### The elastic constant C44 of crystals that contain antimony and selection of a candidate with the target value

For a set of 8 crystals that contain antimony, a candidate with an elastic constant C44 of 38.3 GPa, within 1.0 GPa, was sought. The calculations were performed with VASP and AM05, one candidate at a time. Below, the mean nearest-neighbour distance known from earlier calculations is tabulated for each of the candidates.

| candidate | mean nearest-neighbour distance (Å) |
|---|---|
| KAg2Sb (Heusler) | 3.0951 |
| In4Sb3P (P-43m) | 2.6904 |
| GaSb (zinc blende) | 2.6529 |
| BSb (zinc blende) | 2.2657 |
| KLi2Sb (Heusler) | 3.1021 |
| Al3SbAs2 (I-4m2) | 2.5122 |
| AlSb (wurtzite) | 2.6727 |
| AlGa2Sb3 (I-4m2) | 2.6590 |

Earlier results for crystals that contain antimony show that those with a larger mean nearest-neighbour distance mostly have a lower elastic constant C44. This trend was used to guide the choice of candidates.

The search was started with KLi2Sb, giving 11.3 GPa. This result is too low, so a crystal with a smaller mean nearest-neighbour distance was chosen next: AlSb, whose mean nearest-neighbour distance is 2.6727 Å. It gave 23.2 GPa. As the value was too low, Al3SbAs2 was taken next because of its smaller mean nearest-neighbour distance of 2.5122 Å. A value of 44.8 GPa was obtained. Fitting a straight line to the last two results pointed to a mean nearest-neighbour distance of about 2.5605 Å. Next was GaSb, with 2.6529 Å, the nearest available. Result: 38.2 GPa. This crystal is therefore the one that was sought, and the search was ended.